One at a time, 12 crystals that contain zinc are examined with vdW-DF-C09 in SIESTA 5.4.2 to find a crystal whose formation energy comes to -0.77 eV/atom, within 0.06 eV/atom.

The table below lists the candidates together with their mean nearest-neighbour distance, as obtained in earlier calculations.

| candidate | structure | mean nearest-neighbour distance (Å) |
|---|---|---|
| Zn3CuO4 | Pm-3m | 2.1171 |
| Zn5SeS4 | R3m | 2.3506 |
| MgZnCd2S4 | Cm | 2.4235 |
| Sr2ZnWO6 | P2_1/c | 2.0601 |
| MgZnCd2Te4 | Cm | 2.7384 |
| MgZnCd2Se4 | Cm | 2.5441 |
| MgZn2CdO4 | Pm | 1.9872 |
| Zn2Ga2S5 | P-3m1 | 2.4411 |
| LiMg2Zn | Heusler | 2.8410 |
| Mg2Zn4Te3S3 | Cm | 2.4364 |
| Zn2CdSnO4 | Pm | 2.0371 |
| Li2ZnSnS4 | I-42m | 2.3788 |

Previous results for crystals that contain zinc reveal that the mean nearest-neighbour distance and the formation energy tend to rise together, those with a larger mean nearest-neighbour distance mostly having a higher formation energy. This helps to narrow the search.

1. The first candidate is Zn5SeS4, whose formation energy comes out as -0.84 eV/atom.
2. Since the value is too low, the next candidate should have a larger mean nearest-neighbour distance. Li2ZnSnS4, with 2.3788 Å, gives -1.02 eV/atom.
3. The outcome for Li2ZnSnS4 runs against the rule of thumb and takes the value away from the target. Other factors besides the mean nearest-neighbour distance must play a part, and the search continues. Since the value is too low, the next candidate should have a larger mean nearest-neighbour distance. Zn2Ga2S5, with 2.4411 Å, gives -0.85 eV/atom.
4. The last result lies below the target, which points to a crystal with a larger mean nearest-neighbour distance. MgZnCd2Se4, at 2.5441 Å, produces -0.72 eV/atom.

This crystal is therefore the one sought, and the search ends here.